## The mean nearest-neighbour distance of crystals of space group R-3m: a search for a set value

Here we have 11 crystals of space group R-3m. We want one whose mean nearest-neighbour distance is 2.440 Å, give or take 0.040 Å. The runs use PBEsol in VASP, one candidate at a time.

The table gives the known mean atomic mass of each candidate.

```
candidate,mean atomic mass (u)
AlGa2In2N5,46.6
NaSnS2,51.5
NaAg4Sn2,98.8
CaSn4O8,49.5
NaAg4P2,73.8
Bi2S3,102.8
Li4NF,10.1
TlBiTe2,167.1
MgHf,101.4
Al8Ge5B,42.1
Cd2Pb3Te4Se,143.6
```

Earlier results hold a useful hint for crystals of space group R-3m. Those with a higher mean atomic mass tend to have a larger mean nearest-neighbour distance. So the mean atomic mass guides the search.

We start with Cd2Pb3Te4Se. The result is 3.045 Å. The value is above the target. Next comes NaSnS2, whose mean atomic mass is lower at 51.5 u. The result is 2.752 Å. Too high. We need a lower mean atomic mass, so we take Li4NF (10.1 u). It gives 1.993 Å. Linear estimate puts the mean atomic mass at about 34.5 u, so Al8Ge5B (42.1 u) is next. It gives 2.453 Å. The result is close enough to 2.440 Å, and the search stops here.